We ask at which biaxial strain in the (001) plane the mean nearest-neighbour distance of SrRuO3 (Imma) reaches 2.0792 Å, within 0.0010 Å, and answer this with PBE calculations in the unnamed plane-wave code. No settings other than -3, -2, -1 and 0 % were considered in the runs.

At 0 %, the initial run returns 2.1001 Å. The current value is too high, and the physics offers a clear guide here: stretching a crystal usually moves its atoms apart. Following this, the search turns to -2 %, where the value is 2.0859 Å. The last two runs, joined by a straight line, point to roughly -2.9 %. At -3 %, the closest setting available, the value is 2.0791 Å. The value falls within the tolerance, and the search stops here, having used three runs.